### Reaching a target mean nearest-neighbour distance in MnZn (CsCl type) by varying the thickness of a film with (110) faces

Which thickness of a film with (110) faces gives MnZn (CsCl type) a mean nearest-neighbour distance of 2.631 Å, within 0.002 Å? We find out by calculation with PBE in GPAW. Runs are available only at 4.2, 8.5, 12.7 and 17 Å.

We begin at 12.7 Å. The result is 2.588 Å. This value is too low. One run does not show which way to go. So a second run is made at 4.2 Å, and it gives 2.631 Å. That result is close enough to the target of 2.631 Å. The search stops here.